Finding the pressure that gives Ga2SbAs (P-4m2) a target lattice parameter a

We look for the pressure at which Ga2SbAs (P-4m2) has a lattice parameter a of 4.1448 Å, within 0.0020 Å, and run PBE+D4 calculations in CP2K to find it. A run is possible at 0, 0.5, 1 and 2 GPa, and at no setting in between or beyond.

The search begins at 0 GPa, which gives 4.1885 Å. Because the value is too high and pressure usually shortens the lattice parameters, the search chooses 0.5 GPa next. That run returns 4.1766 Å. From a linear estimate through the last two points, the target lies near 1.84 GPa. We take 2 GPa, the nearest setting, and get 4.1461 Å. This value falls within the tolerance of the target, so the search ends here after three runs.

The table below gives each run in the sequence in which it took place.

```
pressure (GPa),a (Å)
0,4.1885
0.5,4.1766
2,4.1461
```